### On the pressure at which SrO (rock salt) attains a set maximum zone-centre phonon frequency without LO shift

Target: a maximum zone-centre phonon frequency without LO shift of 240 cm⁻¹ for SrO (rock salt), within 4 cm⁻¹, reached by adjusting the pressure. Each run is a PBE calculation in SIESTA 5.4.2. Runs can be performed at the following settings only: 0, 5, 10 and 20 GPa.

At 0 GPa, the first result is 208 cm⁻¹.

The result from the first run, made at one end of the settings, is too low. The search is thus confined to one side, and 10 GPa follows. The value obtained is 262 cm⁻¹.

A straight line through the last two runs reaches the target at about 5.9 GPa. The nearest available setting, 5 GPa, gives 238 cm⁻¹.

With this, the target of 240 cm⁻¹ is matched within the tolerance. The search ends here.